## Setting the strain along [100] under uniaxial stress for a target minimum direct gap in Cs2TaAgS4 (Fddd)

Which strain along [100] under uniaxial stress brings the minimum direct gap of Cs2TaAgS4 (Fddd) to 2.645 eV, give or take 0.006 eV? Runs with PBEsol in GPAW settle it. The available runs cover -1.5, 0, +1.5 and +3 % and nothing in between.

The first run, at 0 %, gives 2.608 eV. To see which way the value moves after a first result that is too low, we add a run at -1.5 % and obtain 2.568 eV. A linear estimate based on the last two runs lands at about +1.4 %, so the next run uses +1.5 %, the nearest available setting. It gives 2.647 eV. With the target reached within the tolerance, no further runs are needed. In total the search took three runs.